For Ni2Cu3Pd4Sn3 (P3m1), the question was which pressure would bring the mean nearest-neighbour distance to 2.5520 Å, within 0.0020 Å. Runs with PBEsol in VASP were made to settle it. Only 0, 2, 4 and 6 GPa were open to calculation, so the answer had to be chosen from among these values.

Starting at 0 GPa, we found 2.5728 Å. At this stage the value was too high. It is known that pressure usually brings the atoms closer together. The search therefore continued with 2 GPa, and the result was 2.5639 Å. A straight line through the last two runs reached the target at about 4.7 GPa. The nearest available setting was 4 GPa, which gave 2.5555 Å. The last step went the right way but not far enough, so the next run was made further on, at 6 GPa. It gave 2.5476 Å. The runs for 4 GPa and 6 GPa, neighbours among the available settings, lay on either side of 2.5520 Å. Both were outside the tolerance, so no setting was found. The nearer result was 2.5555 Å for 4 GPa. Along a straight line between the two results, the target would have been reached at about 4.9 GPa.